### CsSi (I4_1/acd): setting the density by means of the biaxial strain in the (100) plane

A search was made for the biaxial strain in the (100) plane at which the density of CsSi (I4_1/acd) equals 3.681 g/cm³ to within 0.005 g/cm³, using PBEsol as implemented in GPAW. Only the settings 0, +0.75, +1.5 and +2.25 % can be examined, as the runs are restricted to these values.

The value obtained at 0 %, the starting point, is 3.748 g/cm³.

It is known that stretching a crystal usually lowers its density. As the result so far was too high, the search continued with +0.75 %, yielding 3.715 g/cm³.

According to a linear estimate from the last two runs, the target lies near +1.52 %. At +1.5 %, the nearest setting available, the calculation yields 3.683 g/cm³.

That result falls within the tolerance, which brought the search to an end.